The minimum direct gap of 8 crystals of four elements is calculated one by one with PBE0@PBE (GPAW) until one reaches 2.9 eV within 0.2 eV. Geometry from a prior relaxation with PBE. Listed below: candidates and mean atomic mass (known beforehand).

```
candidate   structure  mean atomic mass (u)
CaHgPbSe3         P-6                   114
KLiPdBr4         Pmmm                    67
Mg4Al6SO12      I-43m                    21
CsLiTa2O6         R3m                    60
CaLiInF6        P-31c                    31
KZr2BiO6         Pmm2                    53
Ga2B3As2N3         Cm                    36
BeCd2HgTe4         Pm                   118
```

Earlier results for crystals of four elements show that a higher mean atomic mass mostly goes with a smaller minimum direct gap. This guides the choice of candidates here.

1. The first candidate, CaHgPbSe3, gives 1.6 eV.
2. Below target, so lower mean atomic mass next: KLiPdBr4, mean atomic mass 67 u, gives 3.0 eV.

This crystal fits. No further candidates checked.